Which of 9 crystals that contain silicon has a density of 5.91 g/cm³, within 0.10 g/cm³? To answer this, we calculate the density of one candidate after another with PBE in CP2K. For all candidates, the mean atomic mass is known in advance. The values are as follows.

```
candidate          mean atomic mass (u)
SiGe (C2/m)                        50.4
TiNbSi3Ge (C2)                     49.6
Ta2SiGe2PbC2 (P2)                  95.8
WSi (Cmmm)                        106.0
HfSi2GeO8 (Cmm2)                   36.3
Si3GeO8 (P2/m)                     23.7
LaSiGe (P6_3/mmc)                  79.9
HfTiWMoSi4 (Pm)                    77.3
ZrVSiGe (Pmm2)                     60.7
```

For crystals that contain silicon, earlier results indicate that the density is mostly higher where the mean atomic mass is higher. The choice of candidate is guided accordingly.

We begin with HfTiWMoSi4, for which the calculation gives 8.27 g/cm³. As the result is too high, we proceed to SiGe, whose mean atomic mass of 50.4 u is lower. The calculation gives 3.79 g/cm³. The last two results suggest, on a straight line, a mean atomic mass of about 63.1 u. We therefore calculate ZrVSiGe, whose mean atomic mass of 60.7 u is the closest remaining, and obtain 6.08 g/cm³. With these results in hand, the search ends without a match. Taken together with the rule that guided the search, the evidence places the wanted crystal's mean atomic mass between 50.4 u and 60.7 u, yet none of the untried candidates falls in that interval. The closest value found was that of ZrVSiGe, at 6.08 g/cm³.